We ask at which biaxial strain in the (0001) plane the volume per atom of ZnS (wurtzite) reaches 18.47 Å³, within 0.04 Å³, and answer with PBEsol+D3 calculations in GPAW. Runs are available at -3, -2, -1 and 0 % and at no other setting.

The first run, at 0 %, gives 18.70 Å³.

It is known that stretching a crystal usually gives it more volume. As the present result is too high, the search continues with −1 % and finds 18.45 Å³.

The result lies within the tolerance, which ends the search after two runs.